**Data on CdHg4Te5 (I-4m2): mean nearest-neighbour distance versus biaxial strain in the (100) plane**

The search described below seeks the biaxial strain in the (100) plane at which CdHg4Te5 (I-4m2) has a mean nearest-neighbour distance of 2.891 Å, within 0.002 Å, with every run done with PBE in VASP. Runs are available at -1.5, -0.75, 0, +0.75 and +1.5 % and at no other settings, which means the setting in question can only be one of these.

The search begins at 0 %, where the result is 2.878 Å. It is known that stretching a crystal usually moves its atoms apart. With the current value too low, this pointed the search toward +1.5 %, and the run there gave 2.890 Å. This satisfies the tolerance, and the search is complete.